Among 9 crystals of space group C2/m, we look for a minimum direct gap of 0.890 eV, allowing 0.030 eV. Candidates are calculated one after another with LDA in Quantum ESPRESSO. All structures had been relaxed with PBE+D3(BJ) before these calculations. The mean atomic mass is already known for each candidate and is listed below.

```
candidate  mean atomic mass (u)
MgCdS10                    38.1
AsPSe3                     68.6
Sn3Se4S2                   81.8
As2Se3                     77.4
MgZnS10                    34.2
PtSnS4                     73.7
AlCl3                      33.3
AsPTe3                     97.7
B2PN                       16.7
```

Since earlier results for crystals of space group C2/m mostly pair a higher mean atomic mass with a smaller minimum direct gap, we choose candidates accordingly.

Our first calculation, for MgCdS10, yields 0.733 eV. The result is below the target. Next is MgZnS10, with a lower mean atomic mass of 34.2 u, giving 0.877 eV. This crystal fits the search, and no further candidates need to be checked.